Searching crystals that contain scandium for a target transverse speed of sound

Here we go through 12 crystals that contain scandium, calculating the transverse speed of sound of one at a time with LDA in Quantum ESPRESSO, until one reaches 4.047 km/s within 0.100 km/s. Below, each candidate is shown with its mean atomic mass, which is known beforehand.

```
candidate          mean atomic mass (u)
ScS (rock salt)                    38.5
Y2ScAlN4 (Cmmm)                    38.2
Sc2AlInN4 (P2/m)                   36.0
ScInN2 (C2/m)                      46.9
YSc2AlN4 (P2/m)                    32.7
Sc2Al3GaN6 (P3m1)                  27.1
ScN (zinc blende)                  29.5
Sc3AlPb (Pm-3m)                    73.8
Sc3GaPb (Pm-3m)                    82.4
ScAlCu2 (Heusler)                  49.8
Sc2ZnCd (Heusler)                  66.9
ScInO3 (P6_3/mmc)                  41.6
```

Earlier work on crystals that contain scandium shows that their transverse speeds of sound mostly fall as their mean atomic masses grow, so the mean atomic mass of a candidate is a fair guide to its transverse speed of sound.

The search begins with Sc2ZnCd. Its calculated transverse speed of sound is 2.629 km/s.

We need a higher value, so we choose ScInO3 with its lower mean atomic mass of 41.6 u. It gives 3.398 km/s.

That falls short. A crystal with a lower mean atomic mass is next, namely YSc2AlN4 at 32.7 u, giving 5.453 km/s.

A straight line through the last two results puts the target at a mean atomic mass of about 38.8 u. Of the crystals left, ScS comes nearest, at 38.5 u, and gives 4.034 km/s.

The search ends here, since this crystal is the one sought.